The task: find the pressure at which Ru (hcp) has a volume per atom of 13.546 Å³, to within 0.020 Å³. Each run is an EAM calculation in LAMMPS. Only the settings 0, 2.5, 5, 7.5 and 10 GPa are available for runs.

A first run at 5 GPa gives 13.453 Å³. The value is too low. Since pressure lowers the volume per atom, the next setting to try is 2.5 GPa, which gives 13.502 Å³. From the last two runs, a linear estimate puts the target at about 0.3 GPa. At 0 GPa, the nearest available setting, the result is 13.580 Å³. The target of 13.546 Å³ lies between the results for 0 GPa and 2.5 GPa, yet both miss the tolerance. We therefore report 0 GPa, the closer one, with 13.580 Å³. Drawing a line between the two results, we would reach the target near 1.1 GPa.